**Which biaxial strain in the (001) plane gives ZnSe (P4/nmm) the wanted electronic permittivity**

The target is an electronic permittivity of 7.852 for ZnSe (P4/nmm), with a tolerance of 0.020. The setting varied is biaxial strain in the (001) plane. Each run is a PBE+D3(BJ) calculation in VASP 6.6.1. Only -3, -1.5, 0 and +1.5 % can be used as settings.

The first calculation is done at 0 %. It gives 7.686.

The value lies below the target. A second point is needed. At +1.5 %, the result is 7.855.

This is within the tolerance of the target. The search ends.